For Rb2Se (antifluorite), the question is which biaxial strain in the (110) plane yields a minimum direct gap of 1.95 eV, within 0.01 eV. The answer is sought through PBE calculations performed with VASP. Calculations are available only at the following settings: 0, +0.8, +1.6 and +2.4 %.

The search begins at +0.8 %, which gives 2.03 eV. This is too high. As a single run does not show which direction to take, a second run is made at +2.4 %. It gives 1.95 eV. The target is thereby reached within the tolerance, which ends the search after a total of two runs.